**A search among crystals that contain silicon for a crystal with a given effective hole mass**

Aim of this experiment: find, among 11 crystals that contain silicon, one with an effective hole mass of 2.12 mₑ (tolerance 0.09 mₑ). Method: PBE in VASP, one candidate after the other.

We begin from values obtained in earlier calculations. The band gap of each candidate is shown below.

| candidate | structure | band gap (eV) |
|---|---|---|
| SiS2 | P6_222 | 1.863 |
| ZrSi6C7 | I-4m2 | 0.530 |
| YNbSi2O8 | I-4m2 | 2.626 |
| Si16Ge3C | P1 | 0.351 |
| Li2Be2SiS | P4mm | 0.568 |
| ZrSi2SnO8 | I-4m2 | 2.571 |
| Si5Ge | Imm2 | 0.584 |
| Si3Ge2O10 | C2 | 4.399 |
| Mg2TiSiO6 | Cm | 2.057 |
| Si3SnO8 | P3m1 | 3.061 |
| Hf4Ti2SiGeO16 | Pmmm | 1.492 |

The choice is guided by earlier results for crystals that contain silicon. In those, crystals with a larger band gap mostly show a larger effective hole mass.

The first candidate is Si3Ge2O10. Its effective hole mass comes out as 2.34 mₑ. Since we are above the target, we move to a smaller band gap. Si3SnO8, at 3.061 eV, gives 2.18 mₑ. This crystal is therefore the one we were looking for, and the search ends after two runs.